# Search for a specified formation energy in crystals of four elements

Which of 9 crystals of four elements has a formation energy of -2.284 eV/atom, within 0.090 eV/atom? We answer this by calculating the formation energy of one candidate after another with PBEsol in VASP 6.6.1. The following table lists the volume per atom of the candidates, taken from earlier calculations.

| candidate | volume per atom (Å³) |
|---|---|
| LaB2ClO4 (P-1) | 13.27 |
| ZrCdPbTe4 (R3m) | 30.23 |
| LaYAu2Bi4 (P4mm) | 26.09 |
| TaNbW2Te8 (Pm) | 25.17 |
| SrTaNO2 (Pmc2_1) | 13.12 |
| LaCrTeO6 (P-31m) | 13.56 |
| AlIn4P4N (R3m) | 22.30 |
| LaAlFe2O6 (R3) | 10.78 |
| Na5NiSO2 (P4/mmm) | 18.43 |

Earlier results for crystals of four elements show that those with a larger volume per atom mostly have a higher formation energy. This guides the choice of candidates. As the first candidate, LaYAu2Bi4 has a formation energy of -0.626 eV/atom. Since the result exceeds the target, the next candidate has a smaller volume per atom. This is LaCrTeO6 (13.56 Å³), which gives -1.995 eV/atom. A straight line through the last two results puts the target at a volume per atom of about 10.91 Å³. Of the remaining candidates, LaAlFe2O6 comes nearest (10.78 Å³), and it gives -2.262 eV/atom. This matches the target of -2.284 eV/atom, so the search ends with this crystal.